The aim here is to find the biaxial strain in the (0001) plane at which the strain normal to the plane of GeSn (P3m1) comes to -0.7 %, within 0.1 %. Each step is an LDA calculation run in CP2K. Since calculations could be done at -2, -1, +1 and +2 % only, the question must be answered among these values.

We begin at -2 % and obtain 0.7 %. At present the result is too high. We know that a crystal that is stretched in a plane usually gets thinner across it, and this points towards -1 %. That setting gives 0.4 %. From a straight line through the two latest points, the target should lie at roughly +2.7 %. A run at +2 %, the nearest setting to this, yields -0.7 %. This is within the tolerance, so the search ends here.